The mean nearest-neighbour distance of Si4SnC5 (R3m) should come to 1.902 Å, within 0.002 Å. Calculations in the unnamed plane-wave code with PBE show at which pressure this happens. Runs are possible only at 0, 3, 6, 9 and 12 GPa.

The first try uses 0 GPa and yields 1.910 Å.

Because pressure usually brings the atoms closer together, a value that is too high calls for a step toward 6 GPa. That run yields 1.892 Å.

By a straight line through the two latest runs, the target falls at about 2.7 GPa. The closest setting, 3 GPa, yields 1.901 Å.

The result is close enough to the target of 1.902 Å. The search stops here.